This memo tracks a search over 9 crystals that contain germanium. Target bulk modulus: 66.18 GPa, within 5.00 GPa. Runs use r2SCAN in the unnamed plane-wave code, one crystal at a time. The candidates and their volume per atom, as found in earlier calculations, are as follows.

| candidate | structure | volume per atom (Å³) |
|---|---|---|
| LaSi2Ge2 | P-3m1 | 21.713 |
| Ge3C | P-4m2 | 16.925 |
| TaRuGe | P4/nmm | 15.905 |
| ThOs2Ge2 | I4/mmm | 18.390 |
| SrGe2PbO6 | P4/mmm | 11.169 |
| FeCoRuGe | R-3m | 12.493 |
| W2SiGe3 | Amm2 | 14.643 |
| Ge11Sn | P3m1 | 23.820 |
| GeSn2Te2Se2 | C2/m | 28.342 |

In earlier results for crystals that contain germanium, volume per atom and bulk modulus mostly move in opposite directions. A larger volume per atom points to a lower bulk modulus. The next candidate is picked on that basis. The first run is on Ge3C. It gives 104.95 GPa. Too high. Next is a crystal with a larger volume per atom: LaSi2Ge2, at 21.713 Å³. It gives 72.20 GPa. A straight line through the last two results puts the target at a volume per atom of about 22.593 Å³. Of those left, Ge11Sn comes nearest (23.820 Å³). It gives 66.24 GPa. This is the crystal that was looked for. The search ends after three runs.